We searched for the pressure that gave HfN (rock salt) a mean nearest-neighbour distance of 2.265 Å, within 0.001 Å. The calculations used SevenNet-0 in SevenNet. The available settings were 0, 1.5, 3 and 4.5 GPa. No others could be used.

We started at 0 GPa. The result was 2.269 Å. We had a value that was too high. The physics was clear: pressure usually brings the atoms closer together. So 3 GPa came next. Its result was 2.261 Å. A linear estimate put the target at about 1.5 GPa. The next run used 1.5 GPa, the nearest setting. Result: 2.265 Å. That fell within the tolerance. No further run was needed.